For TiSnS4 (single layer), the biaxial strain in its plane is varied until the minimum direct gap is within 0.01 eV of 1.53 eV. The runs use HSEsol in VASP. The crystal structures were relaxed with PBE before these calculations. Results can be obtained for 0, +1.2, +2.4 and +4.8 %, and for no setting in between or beyond.

The first run, at +1.2 %, gives 1.50 eV.
Since the result is too low and the direction of change is unknown from one point, a run at +4.8 % is added. It yields 1.35 eV.
Fitting a straight line to the last two results puts the target near +0.5 %. The run is made at 0 %, the nearest available setting, giving 1.53 eV.
This meets the target within the tolerance. The search ends after three runs.